Finding a crystal with a chosen effective hole mass among crystals that contain zinc

Among 13 crystals that contain zinc, one with an effective hole mass of 2.47 mₑ is sought. The tolerance is 0.09 mₑ. Calculations run one by one with SIESTA and LDA. The crystal structures had been relaxed beforehand with PBEsol.

The following table shows the band gap for each candidate. The values come from earlier calculations.

```
candidate        structure  band gap (eV)
ScZnAlO4               R3m            2.5
ZnCr2O4           I4_1/amd            1.1
MgZn2O3             Cmc2_1            1.6
MgZn3Te4            P6_3mc            1.5
ZnAl2Te4               I-4            1.6
ZnCd2HgS4               Cm            0.4
Zn2GeSnN4               Pc            1.0
ZnSnP2               I-42d            0.9
Mg3Zn3Cd4Hg2S12       P31m            1.3
Zn2SiGeN4               Pc            2.9
K3ZnCl5             I4/mcm            4.1
Mg5ZnO6                 Cm            2.7
Zn2Pb3Se2S3            R3m            0.7
```

The choice of candidate follows a rule for crystals that contain zinc. In earlier results, a larger band gap mostly came with a larger effective hole mass.

1. The search starts with Zn2GeSnN4. The result is 0.35 mₑ.
2. A result that is too low calls for a larger band gap. The candidate K3ZnCl5 has 4.1 eV. It yields 2.44 mₑ.

This result meets the target of 2.47 mₑ. The search ends with this crystal.